**Setting biaxial strain in the (001) plane for a target band gap in Cs2NaInCl6 (Fm-3m)**

This entry seeks the biaxial strain in the (001) plane at which Cs2NaInCl6 (Fm-3m) has a band gap of 4.531 eV. A deviation of 0.004 eV is accepted. The runs use HSE06@PBE in GPAW. Before these calculations, all structures were relaxed with PBEsol. Only the settings -1.6, -0.8, 0, +0.8 and +1.6 % are available for runs.

The first run, at 0 %, gives 4.560 eV. This is too high. One run does not show which way to go. A second run at +0.8 % gives 4.530 eV. This value counts as a match for the target of 4.531 eV. The search ends here.